A search among films that contain antimony for a target work function

Which of 9 films that contain antimony has a work function of 4.56 eV, within a tolerance of 0.02 eV? To answer this, the work function of individual candidates is calculated in turn with LDA in VASP 6.6.1. Values of the mean nearest-neighbour distance, obtained in earlier calculations, are available for all candidates and are given below.

| candidate | crystal structure | film | mean nearest-neighbour distance (Å) |
|---|---|---|---|
| In3Bi2Sb(010) | – | 9 Å, Bi at the surface | 3.02 |
| In3SbP2(010) | – | 9 Å, P at the surface | 2.83 |
| Al2InSb2As(100) | I-4m2 | 6.4 Å | 2.59 |
| ZnSnSb2(110) | I-42d | 8.8 Å | 2.64 |
| Ga2SbP(11-20) | R3m | 6.1 Å | 2.40 |
| MnNi2Sb(110) | Heusler | 4.2 Å | 2.44 |
| AlGaSbAs(11-20) | R3m | 6.2 Å | 2.48 |
| In3SbAs2(010) | – | 9 Å, As at the surface | 2.83 |
| GaAlSb2(11-20) | R3m | 6.5 Å | 2.63 |

For films that contain antimony, previous results suggest that the mean nearest-neighbour distance and the work function tend to move in opposite directions: those with a larger mean nearest-neighbour distance mostly have a smaller work function. This serves as a guide in the present search. As the first candidate, ZnSnSb2(110) is calculated, yielding a work function of 4.66 eV. Since the result exceeds the target, the next candidate is chosen with a larger mean nearest-neighbour distance. This is In3SbP2(010), with a mean nearest-neighbour distance of 2.83 Å, and its calculation yields 4.56 eV. The result matches the target of 4.56 eV within the tolerance, so this crystal is identified as the one sought.